Using r2SCAN+D4 in the unnamed code, the volume per atom is varied until the pressure of CeO2 (fluorite) lies within 0.2 GPa of -0.6 GPa. The available settings were limited to 13.05, 13.194, 13.316, 13.355, 13.582 and 13.848 Å³.

The first run, at 13.582 Å³, gives -3.7 GPa. It is known that a smaller volume means a higher pressure. With the current value too low, this points to 13.194 Å³, and the result there is 1.8 GPa. Drawing a straight line through the last two results puts the target at about 13.363 Å³. Of the available settings, 13.355 Å³ is nearest, and it gives -0.6 GPa. That result lies close enough to -0.6 GPa, so no further run is needed.

Below, the runs are collected in the order in which they were performed.

```
volume per atom (Å³)  pressure (GPa)
13.582                          -3.7
13.194                           1.8
13.355                          -0.6
```